### Search over biaxial strain in the (001) plane for a target strain normal to the plane in RbMnF3 (cubic perovskite)

Sought here is the biaxial strain in the (001) plane that gives RbMnF3 (cubic perovskite) a strain normal to the plane of -1.429 % within 0.200 %. The values come from PBEsol in Quantum ESPRESSO. Runs are possible only at -2, -1, +1 and +2 %.

The search begins at -1 %, with a result of 0.841 %. Next is +2 %, chosen because a crystal that is stretched in a plane usually gets thinner across it and the value so far is too high. It gives -1.510 %.

The target of -1.429 % is met within the tolerance, and the search is complete after two runs. Between the runs, an interpolation places exactly -1.429 % at about +1.90 %.